The question was which of 11 crystals of space group P4/mmm had a mean nearest-neighbour distance of 2.1076 Å, within 0.0020 Å. We calculated the mean nearest-neighbour distance one candidate at a time, with LDA+U in SIESTA.

The mean atomic mass did not need calculating. It was known for all candidates, as follows.

\begin{tabular}{lr}
\hline
candidate & mean atomic mass (u) \\
\hline
Sr2ZrTiO6 & 41.03 \\
ZrTiPb2O6 & 64.95 \\
Ca2ZrTiO6 & 31.52 \\
Sr2TiSnO6 & 43.78 \\
Ba2HfTiO6 & 59.70 \\
BaSrTi2O6 & 41.67 \\
SrTi2SnO6 & 39.81 \\
Ba2ZrTiO6 & 50.97 \\
Ti2SnPbO6 & 51.76 \\
Ba2TiSnO6 & 53.72 \\
BaSr2Ti3O9 & 40.01 \\
\hline
\end{tabular}

Among crystals of space group P4/mmm, a higher mean atomic mass had mostly gone with a larger mean nearest-neighbour distance in earlier results. We used this to choose.

A first calculation on Ba2HfTiO6 gave a mean nearest-neighbour distance of 2.1625 Å. Too high. The next candidate needed a lower mean atomic mass. BaSr2Ti3O9 had 40.01 u and gave 2.1079 Å. That was within the tolerance, so this crystal was the one sought. No more crystals were tried.